# A target mean nearest-neighbour distance among crystals that contain chromium

Which of 10 crystals that contain chromium has a mean nearest-neighbour distance of 1.978 Å, within 0.030 Å? We calculated the mean nearest-neighbour distance for one candidate at a time with PBEsol in the unnamed code.

The table lists the known mean atomic mass of every candidate.

| candidate | structure | mean atomic mass (u) |
|---|---|---|
| NbCr2 | cubic Laves | 66 |
| Cr2TeSe | Amm2 | 78 |
| HfTi3CrN5 | I4mm | 44 |
| Cr3PO7 | R3m | 27 |
| MnCr2O4 | spinel | 32 |
| TiCrO4 | Pmn2_1 | 27 |
| ScCrO3 | R3c | 29 |
| VCrAs2 | Pmc2_1 | 63 |
| TiCrN2 | R-3m | 32 |
| Cr2Al | I4/mmm | 44 |

Going by earlier results for crystals that contain chromium, candidates with a higher mean atomic mass should mostly have a larger mean nearest-neighbour distance, so the choice is made on that basis. We began with Cr3PO7, which gives 1.718 Å. The value is too low, so the next candidate, HfTi3CrN5, has a higher mean atomic mass (44 u). It yields 2.058 Å. The value is too high, so the next candidate, MnCr2O4, has a lower mean atomic mass (32 u). It yields 1.988 Å. This meets the target of 1.978 Å, so it is the crystal in question.